## Selecting from crystals of space group P4/mmm by volume per atom

Among 9 crystals of space group P4/mmm, one with a volume per atom of 15.62 Å³, within 0.10 Å³, is sought. Candidates are calculated one at a time with HSEsol+SOC in the unnamed code.

The candidates and their known mean atomic mass are as follows:

| candidate | mean atomic mass (u) |
|---|---|
| Al2CuRu3 | 70 |
| V5Mo3 | 68 |
| Ta5Mo3 | 149 |
| Al2CuRh3 | 71 |
| AgPt | 151 |
| Al2CuPt3 | 117 |
| Nb5Mo3 | 94 |
| W5Mo3 | 151 |
| Al2Ni3Cu | 49 |

Among crystals of space group P4/mmm, a higher mean atomic mass mostly goes with a larger volume per atom, according to earlier results. The search uses this. First comes Al2CuRu3, which gives 12.72 Å³. That is too low, so a crystal with a higher mean atomic mass comes next: Al2CuPt3, with 117 u. It gives 13.67 Å³. The value is too low, so AgPt is tried next for its higher mean atomic mass of 151 u. It gives 15.64 Å³. The search therefore ends here with the crystal sought.